To pin down the pressure at which WTeS (R3m) had a lattice parameter a of 3.2885 Å, within 0.0009 Å, a series of LDA runs was made in GPAW. Only a fixed set of settings was available for the simulations: 0, 0.5, 1 and 2 GPa.

The first run, at 0 GPa, gave 3.2947 Å.

With the current value too high, the search drew on a basic fact: pressure usually shortens the lattice parameters. Following it, the next run was made at 0.5 GPa and gave 3.2902 Å.

The result moved toward the target without reaching it, so the search continued to 1 GPa, which gave 3.2857 Å.

In the end the target of 3.2885 Å was bracketed but not met. The results for the neighbouring settings 0.5 GPa and 1 GPa both fell outside the tolerance, with 0.5 GPa nearer at 3.2902 Å. Joining them with a straight line gave an estimate of about 0.69 GPa for the point where the target would be reached.